### Finding the biaxial strain in its plane at which MoSe2 (single layer) has a given minimum direct gap

We want the minimum direct gap of MoSe2 (single layer) to be 1.414 eV, within 0.020 eV. The question is which biaxial strain in its plane gives this. Calculations with LDA in GPAW answer it. Only the following settings can be computed: -2, -1, 0, +1 and +2 %.

At 0 %, the first calculation gives 1.626 eV.

This is too high. One run does not show which way to go. So a second run is made at +2 %. It gives 1.419 eV. This is within the tolerance, so the search ends.